Choice of biaxial strain in the (0001) plane for a required band gap in Ba3Ta2CdO9 (P-3m1)

Task: find the biaxial strain in the (0001) plane at which the band gap of Ba3Ta2CdO9 (P-3m1) reaches 3.37 eV, within 0.01 eV. Calculations use PBE in CP2K 2026.2. We can run at -0.75, 0, +0.75 and +1.5 % and at no other setting.

We begin at 0 % and get 3.49 eV. Too high. The direction is not yet known. A probe at +0.75 % gives 3.43 eV.

A straight line through the last two runs reaches the target at about +1.50 %. The nearest available setting is +1.5 %. It gives 3.37 eV. That meets the target of 3.37 eV within the tolerance. No further runs are needed.